Which of the crystals that contain sulfur has the wanted effective hole mass

Task: among 10 crystals that contain sulfur, find one with an effective hole mass of 0.36 mₑ, within 0.02 mₑ. Each candidate is calculated in turn with TASK in VASP. The geometries used here were relaxed with another method, PBEsol. Earlier calculations provide the minimum direct gap. The table shows it for each candidate.

| candidate | structure | minimum direct gap (eV) |
|---|---|---|
| ZnHgSeS | P3m1 | 1.33 |
| LiAgS | half-Heusler | 1.77 |
| Cd5Te2Se2S | R3m | 1.39 |
| RbNbS3 | Amm2 | 1.56 |
| NaGaS2 | I-42d | 4.62 |
| GaCuS2 | I-42d | 1.93 |
| Zn5Te2Se2S | R3m | 1.84 |
| CsNbS3 | Amm2 | 2.16 |
| GaAuS2 | I-42d | 0.91 |
| AgGaS2 | I-42d | 2.30 |

Earlier results for crystals that contain sulfur show that a larger minimum direct gap mostly goes with a larger effective hole mass. We use this to choose. First candidate: CsNbS3. Result: 0.85 mₑ. Too high. Next is GaAuS2, whose minimum direct gap is smaller (0.91 eV). The result is 0.37 mₑ. The result meets 0.36 mₑ. This is the crystal we sought, found after two runs.